A crystal with a Young's modulus of 54 GPa (tolerance 10 GPa) is sought among 12 crystals of space group Im-3m. Each candidate is calculated in turn, using PET-OMAD-S in UPET 0.3.1.

For reference, the mean nearest-neighbour distance of each candidate, known from previous calculations, is tabulated here.

| candidate | mean nearest-neighbour distance (Å) |
|---|---|
| Al4Co3Os | 2.49 |
| Li3ScPd4 | 2.63 |
| MgCd3Ag4 | 2.86 |
| TeSe3 | 2.88 |
| ScAl3Ir4 | 2.63 |
| TaW7 | 2.74 |
| Al3Ru4Ge | 2.57 |
| AlRu4Si3 | 2.53 |
| Al4Ni3Pt | 2.53 |
| Mg4Ag3Au | 2.83 |
| Sc4AgRh3 | 2.79 |
| Ti4BeRu3 | 2.62 |

In earlier results for crystals of space group Im-3m, the Young's modulus is mostly lower where the mean nearest-neighbour distance is larger. This was taken as a guide for the search among crystals of space group Im-3m.

1. Starting with Al4Co3Os, a Young's modulus of 306 GPa is obtained.
2. Since the result is too high, Mg4Ag3Au follows, its mean nearest-neighbour distance being larger at 2.83 Å. It gives 77 GPa.
3. By the linear estimate, the mean nearest-neighbour distance should be about 2.86 Å. Nearest among the remaining crystals: MgCd3Ag4, 2.86 Å, giving 53 GPa.

This result meets the target of 54 GPa, so the crystal sought has been found, after three runs.